Which biaxial strain in its plane gives GaInTeSe (single layer) a band gap of 0.657 eV, within 0.010 eV? To find out, we ran AM05 calculations in SIESTA at several settings. We were able to run the calculations at -1.2, 0, +1.2 and +2.4 %, and at no other settings.

The initial setting is 0 %, and it gives 0.581 eV. Because the value lies below the target and the direction is not yet known, we add a run at +2.4 %. It yields 0.748 eV.

Drawing a straight line through the two most recent points gives roughly +1.1 % for the target. The closest setting we can use is +1.2 %, and it yields 0.660 eV. The result is close enough to the target of 0.657 eV, and the search stops after three runs.